For ScAs (rock salt), the question is which pressure gives a mean nearest-neighbour distance of 2.705 Å, within 0.004 Å. Calculations with PW91, run in SIESTA, are used to answer it. Calculations are available only at the following settings: 0, 2, 4 and 8 GPa.

We begin at 0 GPa, where the calculation gives 2.746 Å. Because pressure usually brings the atoms closer together, a result that is too high tells us which side to search on. The next run uses 2 GPa and gives 2.726 Å. Drawing a straight line through the last two points gives about 4.1 GPa for the target. The nearest setting we can use is 4 GPa. It gives 2.707 Å. This is within the tolerance, so the search ends here.